Searching crystals that contain yttrium for a wanted effective hole mass

From 8 crystals that contain yttrium, find one with an effective hole mass of 0.4 mₑ, to within 0.1 mₑ. Candidates are calculated singly with revTPSS in VASP. The crystal structures were relaxed beforehand with another method, PBE.

From earlier calculations, the candidates have the minimum direct gaps shown in the table.

```
candidate         structure  minimum direct gap (eV)
YAl2BN4                P3m1                     2.05
YInN2                  R-3m                     1.67
LuYAl2O6              P-3m1                     3.90
YScInN3                I4mm                     0.69
YScAl2O6              P-3m1                     4.10
LaYAl2O6              P-3m1                     3.63
YAlO3      cubic perovskite                     3.49
YSc3InN5                R3m                     1.36
```

Since earlier results for crystals that contain yttrium mostly pair a larger minimum direct gap with a larger effective hole mass, this trend directs the search.

The search begins with LuYAl2O6, which gives 1.1 mₑ.

To bring the value down, YInN2 is taken next, since its minimum direct gap is smaller (1.67 eV). The result is 0.6 mₑ.

Drawing a straight line through the last two results gives a minimum direct gap of about 0.78 eV for the target. Next, then, is YScInN3 (0.69 eV), with 0.4 mₑ.

The search therefore ends here, after three runs, with the crystal that reaches 0.4 mₑ.